### Crystals that contain lead: selection by elastic constant C13

Among 16 crystals that contain lead, a crystal with an elastic constant C13 of 79 GPa, to within 3 GPa, was sought. Candidates were calculated one after another with MACE-MPA-0, using MACE.

Previously calculated values of the formation energy for the candidates were as follows.

| candidate | structure | formation energy (eV/atom) |
|---|---|---|
| ScPb2AsO6 | P4/mmm | -1.796 |
| HfTi2Pb3O9 | P4mm | -2.543 |
| MgPbSeS | P3m1 | -0.833 |
| HgPb2B2O6 | R-3m | -1.659 |
| ZnPbS2 | R-3m | -0.457 |
| MgSnPbTe3 | P3m1 | -0.512 |
| SiGePbC | P3m1 | 0.597 |
| TiTaPb2O6 | P4/mmm | -2.361 |
| BaNb2PbO6 | P4/mmm | -2.495 |
| ZrNbPb2O6 | P4/m | -2.310 |
| GePb9 | R3m | 0.298 |
| Si3Pb3N8 | P-6 | 0.027 |
| LiInPb2O6 | P-31m | -1.257 |
| GePb2C | P3m1 | 0.945 |
| Zr3Sn2Pb5O15 | R3m | -2.172 |
| HgPbS2 | P-4m2 | -0.207 |

Earlier work on crystals that contain lead had shown a general tendency for a higher formation energy to accompany a lower elastic constant C13, and the search followed this tendency.

The first calculation, for GePb9, yielded 24 GPa. Being too low, the result led to the choice of ScPb2AsO6, a crystal with a lower formation energy of -1.796 eV/atom, which yielded 81 GPa. This crystal matched the target of 79 GPa, and the search ended after two runs.